The thickness of a film with (110) faces at which the density of states near the Fermi level of Fe3Si (Fm-3m) attains 1.079 states/eV per atom, within 0.009 states/eV per atom, was located by means of PBE calculations in the unnamed plane-wave code. Runs are available at 4, 5.9, 7.9 and 9.9 Å and at no other settings.

We began at 7.9 Å, which yielded 0.916 states/eV per atom. The value is too low, and one point alone does not indicate the direction of the trend. A second run at 4 Å gave 1.082 states/eV per atom. With this value inside the tolerance, the search was concluded.